Goal: an effective hole mass of 0.459 mₑ for GaS (R-3m), within 0.008 mₑ, by varying the pressure. All runs use mBEEF in VASP. Structure relaxation was done separately, with HSE06+D3. The available settings are 0, 1, 2 and 4 GPa. Runs at other settings are not possible.

The search starts at 0 GPa with a result of 0.578 mₑ. Result of the first run, at the edge of the range: too high. The search therefore moves to the only side left and runs 2 GPa, obtaining 0.443 mₑ. With the target between the results at 0 GPa and 2 GPa, the run at 1 GPa gives 0.482 mₑ. Between 1 GPa and 2 GPa, two neighbouring settings, the result passes 0.459 mₑ without either run falling within the tolerance. The best available setting is 2 GPa, with 0.443 mₑ, and a linear estimate puts the target at about 1.6 GPa.